To find a mean nearest-neighbour distance of 2.683 Å within 0.030 Å among 15 crystals of two elements, we calculated the candidates one at a time with optB88-vdW in SIESTA. The mean atomic mass is already known for every candidate and is listed below.

```json
[
  {"candidate": "NbN (WC type)", "mean atomic mass (u)": 53.46},
  {"candidate": "CuO (I4/mmm)", "mean atomic mass (u)": 39.77},
  {"candidate": "GeO2 (P4_2/mnm)", "mean atomic mass (u)": 34.88},
  {"candidate": "ZrZn2 (cubic Laves)", "mean atomic mass (u)": 73.99},
  {"candidate": "LiBr (wurtzite)", "mean atomic mass (u)": 43.42},
  {"candidate": "VIr3 (P6_3/mmc)", "mean atomic mass (u)": 156.90},
  {"candidate": "HfS2 (CdI2 type)", "mean atomic mass (u)": 80.87},
  {"candidate": "NbN (rock salt)", "mean atomic mass (u)": 53.46},
  {"candidate": "SbBr3 (C2/m)", "mean atomic mass (u)": 90.37},
  {"candidate": "YAs (rock salt)", "mean atomic mass (u)": 81.91},
  {"candidate": "MoN (WC type)", "mean atomic mass (u)": 54.98},
  {"candidate": "ZnSe (rock salt)", "mean atomic mass (u)": 72.18},
  {"candidate": "ZrSi (Cmmm)", "mean atomic mass (u)": 59.65},
  {"candidate": "PbO (wurtzite)", "mean atomic mass (u)": 111.60},
  {"candidate": "YPb3 (Cu3Au type)", "mean atomic mass (u)": 177.63}
]
```

In earlier results for crystals of two elements, the ones with a higher mean atomic mass have mostly had a larger mean nearest-neighbour distance too. We use this to pick the next candidate.

A first calculation for PbO gives a mean nearest-neighbour distance of 2.427 Å. Too low. We move to a higher mean atomic mass and try VIr3 (156.90 u), which gives 2.686 Å. This is the crystal the search was after, found after two runs.